The task is to find, among 14 crystals that contain sodium, a crystal whose electronic permittivity is 2.7 within 0.1. Each candidate is calculated in turn with PBEsol, using Quantum ESPRESSO.

Earlier calculations give the band gap of each candidate:

```
candidate            band gap (eV)
NaCNO (R3m)                  4.397
NaSbO3 (R-3)                 2.776
BaNa4S2Br2 (P4/mmm)          2.081
NaLiO (P4/nmm)               3.344
NaMgF3 (Cmcm)                6.731
Cs2NaScBr6 (Fm-3m)           3.156
Na3TaS4 (P-43m)              3.241
Na8SeS3 (Pm-3m)              2.275
Na2HCl (R-3m)                3.875
Na7LiS4 (P-43m)              2.534
RbNaF2 (P4/mmm)              4.755
CsNa3F4 (Pm-3m)              3.598
NaAgCl2 (P4/mmm)             1.153
Na3BS3 (C2/c)                2.471
```

For crystals that contain sodium, earlier results link band gap and electronic permittivity: where the band gap is larger, the electronic permittivity is mostly lower. This trend guides the choice.

1. For the first candidate, NaAgCl2, the result is 4.0.
2. The result is too high. With a larger band gap of 3.598 eV, CsNa3F4 is next and gives 2.1.
3. Linear estimate for the band gap: about 2.826 eV. The nearest remaining candidate, NaSbO3 at 2.776 eV, gives 3.4.
4. From a straight line through the two latest results, the target lies at a band gap of roughly 3.219 eV. We take Na3TaS4, with 3.241 eV, and obtain 2.3.
5. A straight line through the last two results puts the target at a band gap of about 3.072 eV. Of the remaining candidates, Cs2NaScBr6 comes nearest, at 3.156 eV, and gives 3.4.

The search ends without a match. From the results so far and the rule that guided the search, the wanted crystal should have a band gap between 3.156 eV and 3.241 eV. None of the untried candidates falls in that range. The closest result is that of Na3TaS4, with 2.3.